**Searching among crystals of space group Imm2 that contain tin for a prescribed Young's modulus**

Which of 11 crystals of space group Imm2 that contain tin has a Young's modulus of 90.67 GPa, within 9.00 GPa, is examined here with PBEsol in the unnamed plane-wave code, the Young's modulus being calculated for one candidate at a time.

The mean nearest-neighbour distance of each candidate, known from earlier calculations, is listed in the following table.

| candidate | mean nearest-neighbour distance (Å) |
|---|---|
| Si2GeSnO8 | 1.8049 |
| SiGe2SnO8 | 1.8546 |
| Mg2Zn2SiSnO8 | 1.8751 |
| SiGeSn2O8 | 1.8607 |
| Ge3Sn2C | 2.2275 |
| TiSiGeSnO8 | 1.8557 |
| GeSn2Pb2 | 2.7859 |
| SiGeSnPbO8 | 1.8708 |
| Ge2SnC3 | 2.0029 |
| Si5Ge7Sn2 | 2.4241 |
| SiSn | 2.5375 |

The choice of candidates was guided by earlier results for crystals of space group Imm2 that contain tin, according to which those with a larger mean nearest-neighbour distance mostly show a lower Young's modulus. Calculation of SiGeSnPbO8 as the first candidate yields 240.22 GPa. To lower the result, a crystal with a larger mean nearest-neighbour distance is selected: Ge3Sn2C (2.2275 Å). Its calculation yields 99.95 GPa. This result is too high, so a crystal with a larger mean nearest-neighbour distance is taken next: Si5Ge7Sn2, with a mean nearest-neighbour distance of 2.4241 Å. It gives 113.75 GPa. The value for Si5Ge7Sn2 does not follow the rule of thumb and lies further from the target. Other factors besides the mean nearest-neighbour distance must therefore play a role, and the search goes on. To lower the result, a crystal with a larger mean nearest-neighbour distance is selected: SiSn (2.5375 Å). Its calculation yields 87.32 GPa. This crystal meets the target within the tolerance and is thus the one being looked for.